## Searching among crystals of space group P4/nmm for a given effective electron mass

Using GLLB-SC in GPAW, we calculate the effective electron mass of one candidate after another from 12 crystals of space group P4/nmm until one comes within 0.020 mₑ of 0.197 mₑ. The geometries were not relaxed with the method used here but beforehand with PBEsol.

For each candidate, the minimum direct gap is already known from previous calculations. These values are collected below.

| candidate | minimum direct gap (eV) |
|---|---|
| SrIF | 7.230 |
| RbLiS | 6.147 |
| BaCuSF | 3.144 |
| KLiS | 6.487 |
| SrClF | 9.967 |
| BaClF | 9.389 |
| SrCdSbF | 1.141 |
| PbIF | 3.529 |
| SrMgF4 | 11.490 |
| SrCdF4 | 7.393 |
| PbClF | 5.943 |
| SrCdBiF | 0.981 |

Since earlier results for crystals of space group P4/nmm show the effective electron mass mostly to be larger when the minimum direct gap is larger, the candidates are chosen with this in mind. First, SrClF is calculated, giving 0.568 mₑ. As the result lies above the target, the next choice is SrCdSbF, with a smaller minimum direct gap of 1.141 eV. It gives 0.205 mₑ. This crystal is therefore the one we were looking for, and no further candidates need checking.